Finding the share of Hf replaced by Zr that gives HfSi2 (Cmcm) the wanted lattice parameter b

Using PBEsol in the unnamed code, we look for the share of Hf replaced by Zr at which HfSi2 (Cmcm) has a lattice parameter b of 3.6565 Å, give or take 0.0010 Å. The settings we can compute are limited to 0, 25, 50, 75 and 100 %.

The first run, at 50 %, gives 3.6494 Å.

This is below the target, and one point is not enough to show which way to move. A second run at 25 % gives 3.6442 Å.

Drawing a straight line through the last two results puts the target at about 84 %. We run at 75 %, the closest setting available, and get 3.6546 Å.

The direction was right, the distance too short. A run further along at 100 % gives 3.6601 Å.

This one does not resolve. The target, 3.6565 Å, falls between the results for the neighbouring settings 75 % and 100 %, and both are outside the tolerance. 75 % is the closer of the two, giving 3.6546 Å. A straight-line estimate places the target at about 84 %.